Our goal is to find, among 11 crystals of three elements, a crystal with an effective hole mass of 0.323 mₑ, to within 0.080 mₑ. The effective hole mass is calculated with mBJ in VASP, one candidate at a time. The geometry of each crystal comes from an earlier relaxation with LDA. The table below lists the minimum direct gap for each candidate, taken from earlier calculations.

| candidate | structure | minimum direct gap (eV) |
|---|---|---|
| Sr3P2O8 | R-3m | 7.6 |
| Zn3Te2Se | P3m1 | 2.0 |
| Hf5SiN8 | I-4 | 2.6 |
| GeSnO3 | Amm2 | 4.1 |
| MgZn2S3 | Imm2 | 4.3 |
| TiSiO4 | Cmmm | 2.2 |
| MgZn4S5 | R3m | 4.0 |
| LiAlO2 | R-3m | 8.8 |
| Mg3Te2Se | P3m1 | 3.1 |
| HfHg2Se4 | I-4 | 2.0 |
| Pb4Se3S | Imm2 | 1.7 |

Earlier results give a useful rule for crystals of three elements: where the minimum direct gap is larger, the effective hole mass is mostly larger as well. We let this guide the choice.

We start with Hf5SiN8, and its effective hole mass comes out as 6.364 mₑ.

The result exceeds the target. The next choice, Pb4Se3S, has a smaller minimum direct gap of 1.7 eV and gives 0.280 mₑ.

This is the one, so we stop the search here.